Finding the pressure at which Sc2AlGaN4 (R3m) reaches a target minimum optical phonon frequency

At which pressure does the minimum optical phonon frequency of Sc2AlGaN4 (R3m) reach 122.4 cm⁻¹, within 0.9 cm⁻¹? Calculations with PBE in VASP 6.6.1 answer this. Runs can only be done at 0, 3, 6 and 9 GPa. Nothing in between is available.

At 0 GPa, the first calculation yields 105.9 cm⁻¹. Run 1 was at an end of the available range. The value was too low. The search continues on the one remaining side. Setting 6 GPa gives 117.6 cm⁻¹. A straight line through the last two runs reaches the target at about 8.5 GPa. The nearest available setting is 9 GPa, which gives 123.0 cm⁻¹. That is close enough to the target of 122.4 cm⁻¹, so the search stops here after three runs.